### Searching crystals that contain tin for a target effective electron mass

Among 10 crystals that contain tin, I want one whose effective electron mass is 0.319 mₑ, within 0.020 mₑ. I run PBE in GPAW 26.7.0, one candidate after another.

Earlier calculations give the band gap of each candidate:

| candidate | band gap (eV) |
|---|---|
| BaCaSn2O6 (Imm2) | 1.47 |
| LaTaSn2O6 (R-3) | 2.47 |
| SiGeSn4O8 (P3m1) | 1.37 |
| Sr3SnSe (P3m1) | 0.30 |
| CsRb2Sn3I9 (P-3m1) | 0.42 |
| HfSn3C4 (P-43m) | 1.81 |
| CsRbSnBr2Cl4 (I-4m2) | 2.04 |
| Zn4GeSn3O12 (Cm) | 1.56 |
| Ge3Sn3N8 (R3) | 0.46 |
| MgSnN2 (P-4m2) | 0.76 |

My choice follows earlier results for crystals that contain tin, in which the effective electron mass is mostly larger where the band gap is larger.

Starting with LaTaSn2O6: 0.460 mₑ.

The result is above the target, so the next pick has a smaller band gap. That is CsRbSnBr2Cl4, with 2.04 eV, and it gives 0.543 mₑ.

The result for CsRbSnBr2Cl4 moved away from the target, against the rule of thumb. So the band gap is not all that counts. I continue. Result too high. Next candidate BaCaSn2O6, band gap 1.47 eV, smaller than before. Result 0.330 mₑ.

This crystal fits, which ends the search.